Calculations with PBEsol in VASP were used to find the pressure at which the change in volume per atom of Si7Sn3C2 (P3m1) came to -3.5 %, to within 0.5 %. Runs were available for 2, 4, 6 and 8 GPa, and only for these.

The search began at 2 GPa, which gave -2.5 %. The first run used a setting at one end of the range and gave a value that was too high. The search therefore moved to the only side left and tried 4 GPa, which gave -4.8 %. For the target of -3.5 %, the search stopped at the neighbouring settings 2 GPa and 4 GPa, whose results lay on opposite sides of it and outside the tolerance. Of these, 2 GPa came closer, with -2.5 %. A straight-line estimate between the two gave about 2.9 GPa.